The aim is to find the biaxial strain in its plane at which TaS2 (single layer) has a minimum optical phonon frequency of 215.47 cm⁻¹, within 1.00 cm⁻¹. The minimum optical phonon frequency is calculated with PBEsol in VASP. For this search, runs are limited to 0, +0.75, +1.5 and +3 %.

The first run, at 0 %, gives 223.26 cm⁻¹.

The first run used the outermost setting and gave a value that is too high. Only settings on one side remain, so the next run uses +1.5 %. It gives 215.11 cm⁻¹.

This is within the tolerance of the target, and the search stops after two runs.

Interpolation between the runs places an exact value of 215.47 cm⁻¹ at about +1.434 %.